Using LAK in VASP, we calculate the ionisation energy of 10 films that contain selenium one by one until we find an ionisation energy of 5.7 eV within 0.1 eV. Keep in mind that the geometries come from an r2SCAN relaxation carried out beforehand.

Before starting, it helps to collect what earlier calculations tell us about the band gap of each candidate:

\begin{tabular}{lrrr}
\hline
candidate & crystal structure & film & band gap (eV) \\
\hline
GeSnTeSe(11-20) & R3m & 8.4 Å & 0.980 \\
ZrSe2(100) & Pca2\_1 & 13.3 Å & 1.211 \\
Ge6TeSe5(010) & Cm & 5.9 Å & 1.119 \\
Sn4PbTe4Se(100) & I4/mmm & 8.8 Å & 0.634 \\
SnSe(001) & rock salt & 12.0 Å & 1.105 \\
CdSeO4(100) & Pmn2\_1 & 13.1 Å & 2.858 \\
ZnHgSeS(11-20) & P3m1 & 8.1 Å & 1.906 \\
ZnHgTeSe(11-20) & P3m1 & 6.5 Å & 1.692 \\
BeCd4Te3Se2(010) & Cm & 8.6 Å & 2.128 \\
Mg3Se2S(10-10) & P-3m1 & 13.1 Å & 1.153 \\
\hline
\end{tabular}

For films that contain selenium, earlier results suggest a simple rule: a larger band gap usually means a higher ionisation energy. We let this rule steer the search.

1. We start with ZrSe2(100) and obtain 4.5 eV.
2. As the value falls short of the target, the next candidate is chosen with a larger band gap. This is ZnHgSeS(11-20) (1.906 eV), which yields 6.2 eV.
3. From the last two results, a linear estimate gives a band gap of about 1.702 eV. Among the crystals not yet calculated, ZnHgTeSe(11-20) is closest with 1.692 eV. Its result is 5.7 eV.

This is the crystal that meets the target of 5.7 eV, so the search is complete.